Which share of Al replaced by In gives AlSb (zinc blende) a volume per atom of 29.3 Å³, within 0.3 Å³? Runs with PBEsol in VASP settle it. Runs are possible only at the following settings: 0, 25, 50, 75 and 100 %.

The search starts at 100 %, with a result of 34.7 Å³. Starting at the extreme setting left a value that is too high. Every remaining setting lies on one side. The next run uses 50 % and gives 31.8 Å³. A straight line through the last two runs reaches the target at about 7 %. The nearest available setting is 0 %, which gives 29.3 Å³. This is within the tolerance of the target, so the search ends.